# Finding the biaxial strain in the (110) plane at which ZnGeAs2 (I-42d) has the desired volume per atom

Calculations with PBEsol, run in VASP 6.6.1, are used to find the biaxial strain in the (110) plane that gives ZnGeAs2 (I-42d) a volume per atom of 22.12 Å³ within 0.02 Å³. Only the settings -1.5, -1, -0.5 and 0 % are available for runs.

At 0 %, the first calculation yields 22.43 Å³. The value obtained is too high. Physically, stretching a crystal usually gives it more volume. The search accordingly proceeds to -0.5 %, with a result of 22.27 Å³. From a straight line through the last two points, about -0.97 % is expected to meet the target. The nearest setting is -1 %, and it gives 22.12 Å³. The result lies within the tolerance of the target value, so the search is complete after three runs.